The question here is at which pressure the volume per atom of SiGe2C (P3m1) comes to 16.246 Å³, to within 0.020 Å³. Calculations with rev-vdW-DF2 in VASP 6.6.1 are used to find it. Calculations can be run only at the settings 0, 0.5, 1 and 1.5 GPa.

The first run, at 0 GPa, gives 16.531 Å³. The result is too high. Physics helps with the next choice here: pressure lowers the volume per atom. Following this, we move to 1 GPa, which gives 16.248 Å³. That lies close enough to the target of 16.246 Å³, and the search is complete after two runs.